The aim is a band gap of 0.869 eV (tolerance 0.010 eV) for WMoTe4 (Cm), to be reached by varying the biaxial strain in the (100) plane. Calculations use rev-vdW-DF2 in VASP. Runs can be carried out only at -1, 0, +1 and +2 %, with no intermediate settings.

The search begins at +2 %, with a result of 0.627 eV.
The first run used a setting at one end of the available range and gave a value below the target, so only settings on one side remain. The next run, at +1 %, gives 0.775 eV.
Linear estimation from the two latest runs gives about +0.4 %. The nearest available setting is 0 %, which returns 0.812 eV.
A straight line through the last two runs reaches the target at about −1.5 %. The nearest available setting, −1 %, gives 0.864 eV.
The search is complete after four runs, since this value matches the target within the tolerance.

Below, the runs appear in the order in which they were made.

| strain (%) | band gap (eV) |
|---|---|
| 2 | 0.627 |
| 1 | 0.775 |
| 0 | 0.812 |
| −1 | 0.864 |